# Finding the pressure at which GaAs (zinc blende) reaches a target density

We want the pressure at which GaAs (zinc blende) has a density of 5.62 g/cm³. A tolerance of 0.03 g/cm³ is allowed. The runs use PBE in ABINIT. The setting is limited to a fixed set. It can take 0, 2, 4, 6 and 8 GPa, and nothing in between.

We start at 0 GPa. The result is 5.06 g/cm³. The value so far is too low. Since pressure raises the density, the next setting is 4 GPa. It gives 5.36 g/cm³. From the last two runs, a linear estimate gives about 7.5 GPa. The closest setting we can use is 8 GPa. This gives 5.61 g/cm³. This is within the tolerance. The search ends after three runs.